At which thickness of a film with (110) faces does Sc2AlN3 (I4/mmm) attain a band gap of 0.78 eV within 0.02 eV? I address this question with PBE in Quantum ESPRESSO. Only the settings 4.4, 6.6, 8.8 and 11 Å could be computed, so the answer has to be chosen from among them.

A first calculation at 6.6 Å results in 0.88 eV. Since the result is too high and one run does not indicate the direction, I add a run at 4.4 Å, which gives 1.13 eV.

The previous step led away from the target. A run on the other side, at 11 Å, yields 0.74 eV. I take 8.8 Å next, between 6.6 Å and 11 Å, whose results lie on either side of the target. It gives 0.78 eV. This matches the target of 0.78 eV within the tolerance, so I stopped the search after four runs.